### Which of the crystals that contain sulfur comes closest to a target formation energy

To find a crystal among 11 crystals that contain sulfur with a formation energy of −0.7582 eV/atom (within 0.0300 eV/atom), I calculated candidates one at a time using PBE in VASP 6.6.1. Each candidate's mean atomic mass is already available and listed here.

| candidate | structure | mean atomic mass (u) |
|---|---|---|
| Cd6TeSe2S3 | P4/mmm | 88.02 |
| Sc2FeS4 | spinel | 39.14 |
| CaNiSO | Pmmm | 36.71 |
| SnPb4SeS4 | Imm2 | 115.47 |
| Zn6TeS5 | Cm | 56.68 |
| GaIn3Se3S3 | P1 | 74.73 |
| MnCdS2 | R-3m | 57.87 |
| CuInS2 | I-42d | 60.62 |
| TiV2WS8 | C2/m | 49.17 |
| Mg2Zn2SeS3 | Amm2 | 44.32 |
| K4NbVAg2S8 | F222 | 48.28 |

The choice is guided by a trend seen in earlier results for crystals that contain sulfur: a higher mean atomic mass mostly goes with a higher formation energy.

Starting with K4NbVAg2S8, the result is −0.9896 eV/atom.

Since the result is below the target, I picked CuInS2, with a higher mean atomic mass of 60.62 u, and got −0.4881 eV/atom.

The last two results, joined by a straight line, reach the target at a mean atomic mass of about 53.97 u. So next is Zn6TeS5, with 56.68 u, giving −0.7074 eV/atom.

Since the result is above the target, I picked TiV2WS8, with a lower mean atomic mass of 49.17 u, and got −0.7490 eV/atom.

With that, the search is over, since this crystal meets the target within tolerance.